Candidates: 11 crystals of four elements. Target band gap: 2.41 eV, within 0.10 eV. Method: PBEsol in Quantum ESPRESSO 7.5, one candidate at a time. Earlier calculations give the formation energy of each candidate:

| candidate | formation energy (eV/atom) |
|---|---|
| Ba3SrSn4O12 (Im-3m) | -2.259 |
| CaCoNiAs2 (I-4m2) | -0.624 |
| Sr2CrCuO4 (P4/mmm) | -2.002 |
| Li2IrReO6 (R3) | -1.592 |
| La2Mn3Ir3Ge4 (P2/m) | -0.500 |
| NbInGe2O8 (I-4m2) | -1.923 |
| ScNbPb2O6 (Pmm2) | -2.367 |
| CsBaI2Cl (Pmmm) | -1.978 |
| ZrSi2SnO8 (Immm) | -2.541 |
| YBi2IO4 (P4/mmm) | -2.013 |
| KLiTa2O6 (C2) | -2.688 |

Earlier results cover crystals of four elements. In these, the band gap is mostly smaller where the formation energy is higher. The search uses this as a guide.

The opening candidate, Sr2CrCuO4, yields 0.00 eV.

The result is too low. Next is ZrSi2SnO8, with a lower formation energy (-2.541 eV/atom). It gives 2.42 eV.

This crystal fits the requirement. No further candidates are needed.